# Finding the biaxial strain in the (111) plane at which BaZrO3 (cubic perovskite) reaches a chosen density

For BaZrO3 (cubic perovskite), the question is what biaxial strain in the (111) plane gives a density of 5.871 g/cm³, within 0.020 g/cm³. Runs at different settings were calculated in CP2K with optB88-vdW. Only a fixed set of settings is available for the runs, namely -2, -1, 0, +1 and +2 %.

The first run, at 0 %, gives 6.033 g/cm³.
The current result is too high. From physics it is known that stretching a crystal usually lowers its density. Following this, the next run used +2 % and gave 5.876 g/cm³.
This meets the target: at +2 %, the value is 5.876 g/cm³, after two runs in total.